### Adjusting pressure to reach a target lattice parameter a in InAuTeSe (P3m1)

Target for this search: a lattice parameter a of 4.414 Å for InAuTeSe (P3m1), within 0.010 Å, set by choosing the pressure. The runs are done with SevenNet-l3i5 in SevenNet. The available settings are 0, 2, 4 and 6 GPa, and runs at settings in between are not possible.

At 0 GPa, the first result is 4.505 Å.

At present the value is too high. Physics tells us that pressure usually shortens the lattice parameters, so 4 GPa comes next. Its result is 4.388 Å.

Since 0 GPa and 4 GPa bracket the target, 2 GPa is tried next and gives 4.441 Å.

No available setting gives a result within the tolerance. The target 4.414 Å falls between the results for 2 GPa and 4 GPa, two neighbours, and 4 GPa comes closest at 4.388 Å. Interpolating in a straight line gives about 3.0 GPa.

The table below lists every run described above, in the order in which it was made.

```
pressure (GPa),a (Å)
0,4.505
4,4.388
2,4.441
```